Finding a target estimated Vickers hardness among crystals of space group I-4m2 that contain arsenic

The runs below search 9 crystals of space group I-4m2 that contain arsenic for one whose estimated Vickers hardness is 4.02 GPa, allowing 0.10 GPa either way. Each run covers one candidate and uses PET-OMAD-S in UPET.

Listed below is the formation energy for each candidate, known from calculations carried out earlier.

| candidate | formation energy (eV/atom) |
|---|---|
| AlIn2SbAs2 | -0.1956 |
| In3As2P | -0.1960 |
| Ga2InSbAs2 | -0.1910 |
| Al3As2P | -0.4726 |
| Al2InAsN2 | -0.4277 |
| Ga3Sb2As | -0.1675 |
| Ga3As2P | -0.3365 |
| AlIn6As7 | -0.2238 |
| Al2BAsP2 | -0.2360 |

Among crystals of space group I-4m2 that contain arsenic, earlier results suggest that the estimated Vickers hardness mostly falls as the formation energy rises. The search uses this to choose the next candidate. The search begins with Al2InAsN2, which gives 6.82 GPa. Too high, so the next choice is AlIn2SbAs2, whose formation energy is higher (-0.1956 eV/atom). The result is 3.50 GPa. Drawing a straight line through the last two points gives a formation energy of roughly -0.2320 eV/atom for the target, and the nearest remaining candidate, Al2BAsP2 (-0.2360 eV/atom), yields 7.30 GPa. By a linear estimate from the last two results, the target corresponds to a formation energy near -0.2011 eV/atom. The closest remaining candidate is In3As2P (-0.1960 eV/atom), which yields 4.03 GPa. With this result the search is complete. It took four runs in total.